At what strain along [110] under uniaxial stress does the density of LiMnAs (P4/nmm) come to 5.103 g/cm³, within 0.006 g/cm³? This is settled by calculations with PET-OMat-S in UPET 0.3.1. Runs could be performed at -1, 0, +1 and +2 % and at no other settings.

At -1 %, the first run yields 5.116 g/cm³. The result is too high, and because stretching a crystal usually lowers its density, the search moves to +1 %, where the value is 5.053 g/cm³. The results at -1 % and +1 % bracket the target. A run at 0 %, between the two, gives 5.085 g/cm³. Neither -1 % nor 0 %, adjacent among the available settings, gives a result within the tolerance, although the target of 5.103 g/cm³ lies between them. The better of the two is -1 %, with 5.116 g/cm³. A straight line through both results meets the target at roughly -0.6 %.